## Films that contain indium with a chosen work function

Question: which of 13 films that contain indium has a work function of 4.687 eV, within 0.030 eV? The work function is calculated with PBEsol in the unnamed code, one candidate at a time.

Below is the mean nearest-neighbour distance for each candidate, taken from earlier calculations.

| candidate | crystal structure | film | mean nearest-neighbour distance (Å) |
|---|---|---|---|
| Y4InAgHg2(11-20) | R-3m | 7.8 Å | 3.095 |
| InSb(100) | I-4m2 | 8.7 Å | 2.981 |
| Sc9In7Ag2Te18(10-10) | – | 11 Å, Ag at the surface | 2.825 |
| InSn(010) | C2/m | 6.7 Å | 3.132 |
| InN(110) | rock salt | 8.2 Å | 2.257 |
| Hf2In5(100) | P4/mbm | 10.2 Å | 2.947 |
| Hf5In4Sn6(0001) | – | 13 Å, In at the surface | 2.941 |
| InNi3(0001) | P6_3/mmc | 4.2 Å | 2.458 |
| ScInN2(010) | C2/m | 8.1 Å | 2.171 |
| CrIn2TeO8(010) | Cmmm | 10.3 Å | 1.948 |
| In2Ni2Au(11-20) | P3m1 | 8.6 Å | 2.554 |
| In4Te3(10-11) | R-3m | 3.7 Å | 2.922 |
| InBi(010) | Immm | 9.3 Å | 3.093 |

The choice rests on earlier results for films that contain indium. In these, the work function mostly falls as the mean nearest-neighbour distance rises.

Start with Hf5In4Sn6(0001). Result: 3.902 eV. Too low. Next comes a crystal with a smaller mean nearest-neighbour distance, InNi3(0001) (2.458 Å). Result: 4.701 eV. The tolerance is met, so this is the crystal we wanted.